The task is to pick, from 11 crystals that contain aluminium, the one whose heat capacity at 300 K is 21.7 J/(K·mol of atoms) within 0.1 J/(K·mol of atoms). We work through the candidates one by one, using PBEsol in VASP 6.6.1. Before starting, it helps to list what we already know: the mean atomic mass of every candidate.

```
candidate          mean atomic mass (u)
VAlFe2 (Heusler)                     47
AlCoCu2 (P4/mmm)                     53
AlIn3As4 (P-43m)                     84
Al3Ru4Si (Im-3m)                     64
AlNiCu2 (P2/m)                       53
Al2CdS4 (I-4)                        42
Al3BN4 (P-43m)                       18
ScAlPd2 (Heusler)                    71
AlGaNi2 (Heusler)                    54
Al2BSb3 (P3m1)                       72
AlGaCo2 (Heusler)                    54
```

For crystals that contain aluminium, earlier results suggest that a higher mean atomic mass usually goes with a higher heat capacity at 300 K. This helps us decide which candidate to try.

1. First up is ScAlPd2, for which we obtain 24.4 J/(K·mol of atoms).
2. We are above the target, so we go to AlGaNi2, whose mean atomic mass of 54 u is lower. This gives 23.9 J/(K·mol of atoms).
3. The result is above the target. Following the rule of thumb, we move to a lower mean atomic mass and choose Al2CdS4 (42 u), which gives 21.6 J/(K·mol of atoms).

This lies within the tolerance, so the search ends with this crystal.